I tried to determine the biaxial strain in the (001) plane at which TaNbAs2 (Imm2) reaches a maximum zone-centre phonon frequency without LO shift of 262.8 cm⁻¹, allowing a deviation of 0.6 cm⁻¹. All runs were done with r2SCAN in VASP. My calculations are limited to the settings -1, -0.5, 0, +0.5 and +1 %.

At 0 %, where I began, the value came out as 265.4 cm⁻¹. The value was above the target, but with only one run I did not know in which direction to change the setting. I therefore tried +1 % next and got 259.7 cm⁻¹. From a linear estimate based on the last two runs, the target should be at about +0.46 %. I ran the closest available setting, +0.5 %, and got 262.7 cm⁻¹. Because this result is within the tolerance of the target, I did not need any further runs.